The bulk modulus across crystals of space group Pm and how to hit a target

To find which of 10 crystals of space group Pm has a bulk modulus of 59.2 GPa within 7.0 GPa, we run PET-OMAD-S calculations in UPET, one candidate at a time.

The volume per atom of every candidate is already known from earlier calculations. The table below collects these values.

```
candidate	volume per atom (Å³)
ZrSi7C8	11.0
Be3CdTe2Se2	22.2
Li6MoSiO8	10.5
Pb3C	28.9
AlGaIn6P8	24.1
ZrTiMo2Si4	14.7
Ta3Nb5N8	10.4
GaSbAs2	26.6
In4B2AsP5	20.3
HfTi3Si3Ge	15.4
```

For crystals of space group Pm, a larger volume per atom has mostly gone along with a lower bulk modulus in earlier results. That trend guides which candidate to try.

Our first calculation, for HfTi3Si3Ge, yields 141.1 GPa.

Since the result is above the target, the next candidate should have a larger volume per atom. We pick Be3CdTe2Se2 (22.2 Å³), which gives 59.5 GPa.

It therefore matches the target of 59.2 GPa, and the search is complete.